Using GLLB-SC in GPAW 26.7.0, the effective electron mass was computed candidate by candidate to find, among 10 crystals that contain zirconium, one at 0.76 mₑ within 0.04 mₑ. All calculations used structures previously relaxed with PBEsol.

The minimum direct gap of each candidate, known from earlier calculations, is listed below.

| candidate | structure | minimum direct gap (eV) |
|---|---|---|
| ZrPtGe | half-Heusler | 2.3 |
| ZrGe2N4 | R3m | 2.0 |
| Zr2SiGe3N8 | Cm | 2.2 |
| Zr3HfO8 | I-42m | 7.3 |
| ZrSiC2 | P6_3mc | 1.9 |
| Ba2ZrHfO6 | P4/mmm | 6.5 |
| Ba2ZrTiO6 | Fm-3m | 4.7 |
| ZrGeO4 | P-4m2 | 2.9 |
| Zr3HfO8 | Pmm2 | 7.4 |
| ZrWMoO8 | Cm | 5.1 |

Among crystals that contain zirconium, a larger minimum direct gap had mostly gone with a larger effective electron mass in earlier results, and this was used to select the next candidate.

The search started with ZrGe2N4 and obtained 0.17 mₑ. The value lay below the target, and the search moved to a larger minimum direct gap. The candidate ZrWMoO8, with a minimum direct gap of 5.1 eV, gave 1.27 mₑ. The result exceeded the target, so a candidate with a smaller minimum direct gap was calculated next. For Zr2SiGe3N8, with 2.2 eV, the result was 0.19 mₑ. As the result was too low, Ba2ZrTiO6 followed, with a larger minimum direct gap of 4.7 eV. It gave 0.78 mₑ. The result met the target of 0.76 mₑ within the tolerance, and this crystal was taken as the one sought.